The task is to find a surface energy of 1.4 J/m², within 0.1 J/m², among 12 films with (010) faces. Candidates are calculated one at a time using PET-OMat-S in UPET. Earlier calculations already provide the mean nearest-neighbour distance for every candidate, listed here.

| candidate | crystal structure | film | mean nearest-neighbour distance (Å) |
|---|---|---|---|
| PtSi(010) | Pnma | 9.0 Å | 2.400 |
| AlGa2Sb3(010) | Imm2 | 13.0 Å | 2.680 |
| KLaAl8(010) | C2/m | 4.4 Å | 2.797 |
| Al4GaAs5(010) | Cm | 4.0 Å | 2.420 |
| TiAl3NiPt(010) | Amm2 | 5.8 Å | 2.604 |
| KNa2Cl3(010) | Immm | 14.8 Å | 2.884 |
| Cu2SnTe3(010) | Imm2 | 19.3 Å | 2.606 |
| CoNiRu(010) | P2_1/m | 6.4 Å | 2.431 |
| NiGe(010) | Pnma | 7.0 Å | 2.345 |
| GaIn3N4(010) | Cm | 3.4 Å | 1.965 |
| Ga3Sn(010) | Cm | 10.5 Å | 2.587 |
| Cd3HgTe4(010) | Cm | 6.9 Å | 2.813 |

Candidates are chosen using a trend seen in earlier results for films with (010) faces. Those with a larger mean nearest-neighbour distance mostly show a lower surface energy. We begin with AlGa2Sb3(010), which gives 0.4 J/m². Too low. The next choice is NiGe(010), whose mean nearest-neighbour distance of 2.345 Å is smaller, and its result is 1.4 J/m². This crystal falls within the tolerance and is therefore the match. The search took two runs.